**A target band gap among crystals that contain sodium**

This section describes a search over 8 crystals that contain sodium. The target is a band gap of 5.736 eV, with a tolerance of 0.200 eV, and each band gap is computed with G0W0@PBE in VASP, one candidate at a time. Before these calculations, the structures were relaxed with a different method, r2SCAN.

Below are the candidates together with their known mean atomic mass.

| candidate | structure | mean atomic mass (u) |
|---|---|---|
| NaF | rock salt | 20.99 |
| NaSeCN | R3m | 31.99 |
| NaCl | rock salt | 29.22 |
| NaBr | rock salt | 51.45 |
| Na2SrGeS4 | I-42m | 41.81 |
| NaNbO3 | Amm2 | 32.78 |
| NaAuBr2 | R-3m | 94.94 |
| NaI | rock salt | 74.95 |

In crystals that contain sodium, as earlier results show, the band gap mostly decreases as the mean atomic mass becomes higher. This served as our guide in the search.

The first candidate is NaBr, and its band gap comes out as 6.746 eV. Too high, so we move to a higher mean atomic mass. The candidate NaI has 74.95 u and gives 5.792 eV. That matches the target of 5.736 eV, and the search stops after two runs.